Which of 13 iodine-doped crystals gives a substitution energy of 0.32 eV? We accept results within 0.05 eV. Calculations use PET-OMat-S+D3(BJ) in UPET 0.3.1, one candidate at a time. We already have distances to the site's neighbours for all candidates from earlier calculations. They are listed below.

| candidate | crystal structure | defect | mean distance to neighbours (Å) |
|---|---|---|---|
| MoSeS | P6_3mc | I-doped, +1.5% biaxial strain in the (0001) plane, cell of 24 atoms | 2.7256 |
| SbSeBr | Pnma | I-doped, cell of 24 atoms | 3.1384 |
| Zr2SeS3 | P3m1 | I-doped, cell of 24 atoms | 2.9435 |
| SnSeS | P2/m | I-doped, cell of 24 atoms | 3.0424 |
| Pt3SnSe2S6 | P3m1 | I-doped, cell of 36 atoms | 2.6754 |
| Mg2TeSe | P-4m2 | I-doped, cell of 32 atoms | 2.9214 |
| ZrSeS | P3m1 | I-doped, cell of 27 atoms | 2.9606 |
| Hf2TiSe3S3 | P3m1 | I-doped, cell of 36 atoms | 2.8470 |
| WMo3Se7S | P3m1 | I-doped, cell of 36 atoms | 2.7342 |
| W2Mo2Se7S | Cm | I-doped, cell of 24 atoms | 2.7185 |
| Ga2SeS | P-6m2 | I-doped, cell of 32 atoms | 2.7628 |
| In4Se3S | P3m1 | I-doped, cell of 32 atoms | 2.9595 |
| WMo3Te4Se4 | P3m1 | I-doped, cell of 36 atoms | 2.7128 |

We pick candidates using earlier results for iodine-doped crystals. In that group, a larger distance to the site's neighbours mostly means a lower substitution energy.

Candidate 1 is I-doped WMo3Te4Se4. It gives 0.41 eV.

Since the value is too high, we look for a larger distance to the site's neighbours. I-doped MoSeS has 2.7256 Å. It gives 1.24 eV.

The rule of thumb fails for I-doped MoSeS. Its result moved away from the target, so the distance to the site's neighbours is not the whole story. Since the value is too high, we look for a larger distance to the site's neighbours. I-doped SnSeS has 3.0424 Å. It gives -0.17 eV.

From a linear estimate, the target sits at a distance to the site's neighbours of about 2.9323 Å. I-doped Mg2TeSe (2.9214 Å) is the closest candidate left. We get 0.31 eV.

This crystal matches the target within the tolerance. The search is done.